This section finds the biaxial strain in the (110) plane at which Ga4InAs5 (I-4m2) has a density of 5.56 g/cm³, within 0.01 g/cm³. The runs use PBEsol in VASP. The available runs are limited to -3, -2, -1 and 0 %.

The search starts at −2 %. This gives 5.49 g/cm³. The next run uses −3 % and gives 5.56 g/cm³. This choice follows from the last result, which was too low, and from the fact that stretching a crystal usually lowers its density. With this, the target is reached. Two runs were needed in total.